### Tuning the lattice parameter a of ZrO2 (fluorite) through the pressure

For ZrO2 (fluorite), we look for the pressure that brings the lattice parameter a to 5.048 Å, allowing a tolerance of 0.004 Å. Each run is a PBEsol calculation in VASP 6.6.1. The settings open to us are limited to 0, 3, 6, 9 and 12 GPa, so only these can be considered.

A first run at 6 GPa gives a value of 5.029 Å.

We know that pressure usually shortens the lattice parameters. With the current value too low, this points to 3 GPa as the next setting, and the run there gives 5.048 Å. This value is close enough to the target, so the search is finished.